The task is to find which of 12 crystals with the half-Heusler structure has a minimum optical phonon frequency of 166.4 cm⁻¹, within 8.0 cm⁻¹. Single-candidate runs with PBEsol in VASP are used.

Candidates and their known mean atomic mass:

```
candidate  mean atomic mass (u)
YZnPb                    120.50
ZrCoP                     60.38
InNiSb                    98.42
CsKTe                     99.87
CsKSe                     83.66
ZnAlPd                    66.26
TiGaAu                   104.85
VCoSi                     45.99
MgHF                      14.77
LiGaSi                    34.92
CsKS                      68.02
ScPdSn                    90.03
```

The selection uses a trend seen in earlier results for crystals with the half-Heusler structure: a higher mean atomic mass mostly comes with a lower minimum optical phonon frequency.

First, CsKS is calculated, giving 88.6 cm⁻¹. The value is below the target. The next candidate, VCoSi, has a lower mean atomic mass (45.99 u) and gives 308.7 cm⁻¹. Linear estimate from the last two points: target at a mean atomic mass of about 60.23 u. Closest remaining candidate: ZrCoP, at 60.38 u. Result: 266.8 cm⁻¹. The result is too high. ZnAlPd, with a higher mean atomic mass of 66.26 u, follows and gives 182.6 cm⁻¹. Search ended without a match. From the results obtained and the search rule, the wanted crystal should have a mean atomic mass between 66.26 u and 68.02 u. No untried candidate falls in this interval. Closest result: ZnAlPd, with 182.6 cm⁻¹.